**Biaxial strain in the (001) plane as a handle on the band gap of WO3 (ReO3 type)**

Which biaxial strain in the (001) plane gives WO3 (ReO3 type) a band gap of 2.655 eV, within 0.009 eV? Calculations with PBE0@PBE in GPAW will tell us. These calculations start from structures relaxed earlier with another method, namely PBEsol. The runs available to us cover 0, +1, +2 and +3 %, and nothing in between.

We start at 0 % and get 2.785 eV. Look at where we started: an end of the range, and the value was already too high. Only one direction is left, so we go to +1 %, which gives 2.724 eV. If the change were linear, the target would be at about +2.1 %. Nearest to that is +2 %, and the run there gives 2.660 eV. Close enough to 2.655 eV, and the search ends after three runs.